Goal: one of 9 crystals of space group P3m1 with a maximum zone-centre phonon frequency without LO shift of 166.3 cm⁻¹, within 20.0 cm⁻¹. Candidates are calculated singly with CHGNet 0.3.0+D3(BJ) in the chgnet package.

Earlier calculations provide the volume per atom for all candidates, as follows.

```json
[
  {"candidate": "YAl2N3", "volume per atom (Å³)": 12.84},
  {"candidate": "Mg2SeS", "volume per atom (Å³)": 23.95},
  {"candidate": "Zn2SeS", "volume per atom (Å³)": 21.10},
  {"candidate": "ZnHgSeS", "volume per atom (Å³)": 24.21},
  {"candidate": "MgZnSeS", "volume per atom (Å³)": 22.56},
  {"candidate": "Al4Te2SeS", "volume per atom (Å³)": 25.30},
  {"candidate": "InAlN2", "volume per atom (Å³)": 12.99},
  {"candidate": "Cd2SeS", "volume per atom (Å³)": 26.95},
  {"candidate": "ZnCdTe2", "volume per atom (Å³)": 31.15}
]
```

Earlier results for crystals of space group P3m1 show that those with a larger volume per atom mostly have a smaller value of maximum zone-centre phonon frequency without LO shift. I use this to choose the next candidate.

First I calculate ZnHgSeS and get 269.4 cm⁻¹.

That is too high, so I take a crystal with a larger volume per atom next: Cd2SeS, whose volume per atom is 26.95 Å³. It gives 257.5 cm⁻¹.

The result is above the target. Next is ZnCdTe2, with a larger volume per atom of 31.15 Å³, which gives 154.5 cm⁻¹.

This crystal meets the target, and I end the search.